# Picking a crystal with a set electron affinity from sheets that contain sulfur

To find a crystal among 10 sheets that contain sulfur with an electron affinity of 4.17 eV (within 0.06 eV), I calculated candidates one at a time using r2SCAN+D3(BJ) in the unnamed code.

For each candidate, the band gap is available from earlier calculations:

| candidate | form | band gap (eV) |
|---|---|---|
| GaS | 4 layers | 2.09 |
| HfSnSeS3 | single layer | 0.36 |
| WSeS | single layer | 1.83 |
| Zr3Hf2S10 | single layer | 1.54 |
| Ga4SeS5 | single layer | 2.47 |
| Au2SO4 | 4 layers | 1.46 |
| Cu2WS4 | 4 layers | 1.59 |
| Nb2SeS3Br4 | single layer | 1.69 |
| WMoTe2S2 | 2 layers | 1.02 |
| ZnGa2S4 | 2 layers | 1.67 |

Among sheets that contain sulfur, a larger band gap mostly goes with a smaller electron affinity, at least in earlier results. That is a useful guide here. First up is GaS, which gives 3.85 eV. Since the result is below the target, I picked WSeS, with a smaller band gap of 1.83 eV, and got 3.74 eV. Against expectation, WSeS lands further from the target, which shows that band gap isn't the only factor. Since the result is below the target, I picked Zr3Hf2S10, with a smaller band gap of 1.54 eV, and got 5.22 eV. From a linear estimate, the target should be near a band gap of 1.75 eV. Among the remaining crystals, Nb2SeS3Br4 (1.69 eV) is closest and gives 4.16 eV. Close enough: this is the crystal that was wanted.